### CdTe (zinc blende): adjusting strain along [110] under uniaxial stress to reach a chosen volume per atom

Task for CdTe (zinc blende): tune the strain along [110] under uniaxial stress until the volume per atom hits 34.19 Å³, within 0.02 Å³. All runs use bond-order in LAMMPS. We can run the calculations only at -1.6, -0.8, 0, +0.8 and +1.6 %.

First run at 0 %: 34.09 Å³. The current value is too low. Because stretching a crystal usually gives it more volume, the search continues with +0.8 % and gets 34.19 Å³. That lies close enough to 34.19 Å³, and the search ends after two runs.